My aim was a crystal with a formation energy of −1.92 eV/atom, within 0.07 eV/atom, chosen from 11 crystals that contain zinc. I calculated each candidate's formation energy in turn with SevenNet-l3i5 in SevenNet. Earlier calculations already give the volume per atom of each candidate, and I have collected them in the table below.

```
candidate       structure  volume per atom (Å³)
MgZnGeO4             Imma                10.604
Zn4Te3S             P-43m                27.106
ZnNi            CsCl type                12.028
Zn2Ge2As3P             C2                22.735
Sc2ZnSi            P4/mmm                17.816
BaZn4Si3           P4/mmm                19.476
Zn3Al2GaIn3O12         Cm                11.808
ZnGeAs2               R3m                23.752
ZnHgTeSe             P3m1                30.068
ZnSe            NiAs type                19.389
Ba3MgZn2B3O9F3         R3                14.168
```

Among crystals that contain zinc, earlier results suggest that a larger volume per atom mostly goes with a higher formation energy. That gave me a way to choose. First up is BaZn4Si3, with a formation energy of −0.18 eV/atom. Since the value is too high, I chose MgZnGeO4, with a volume per atom of 10.604 Å³, which is smaller. The result is −1.91 eV/atom. This crystal fits the target of −1.92 eV/atom, and I stopped there after two runs.